We ask at which biaxial strain in the (110) plane the density of Y2Mn2O7 (Fd-3m) reaches 5.253 g/cm³, within 0.010 g/cm³, and answer this with SevenNet-0 calculations in SevenNet 0.13.0. Calculations are available only at the following settings: -1, 0, +1 and +2 %.

A first calculation at 0 % gives a value of 5.227 g/cm³. The current value is too low, and the physics offers a clear guide here: stretching a crystal usually lowers its density. Following this, the search turns to -1 %, where the value is 5.293 g/cm³. The settings -1 % and 0 % are neighbours in the available range, and the target of 5.253 g/cm³ lies between their results, yet neither result falls within the tolerance. The closest is 0 %, with 5.227 g/cm³. A straight line between the two results would reach the target at about -0.4 %.